## Finding the biaxial strain in the (010) plane that gives AlGa2As2P (Imm2) a chosen density

The density of AlGa2As2P (Imm2) is to reach 4.585 g/cm³ within 0.010 g/cm³. The biaxial strain in the (010) plane needed is found by calculations with LDA in CP2K 2026.2. Of all settings, only -3, -2, -1 and 0 % can be used for runs.

The first run, at 0 %, gives 4.488 g/cm³. As stretching a crystal usually lowers its density, a value that is too low points to -1 %. That run gives 4.552 g/cm³.

Correct direction but too small a step. Run at -2 % gives 4.615 g/cm³. The available settings cannot reach 4.585 g/cm³ within tolerance. It falls between the results for the neighbours -2 % and -1 %, of which -2 % is nearer at 4.615 g/cm³. Linear interpolation suggests a setting of about -1.5 %.